**Tuning the lattice parameter a of LaCu4Pd (R3m) by pressure**

The aim is to find the pressure at which LaCu4Pd (R3m) has a lattice parameter a of 4.934 Å to within 0.006 Å. Each run is a PBEsol calculation in VASP. Runs are restricted to 0, 3, 6, 9 and 12 GPa, with no intermediate settings possible.

A first calculation at 0 GPa returns 4.966 Å.

The current value is too high. It is known that pressure usually shortens the lattice parameters. Accordingly, 6 GPa comes next and yields 4.906 Å.

The last two runs, joined by a straight line, point to about 3.2 GPa. At 3 GPa, the nearest setting available, the result is 4.935 Å.

This is within the tolerance, so the search ends after three runs.

For reference, the full sequence of runs is tabulated below.

```
pressure (GPa)  a (Å)
0               4.966
6               4.906
3               4.935
```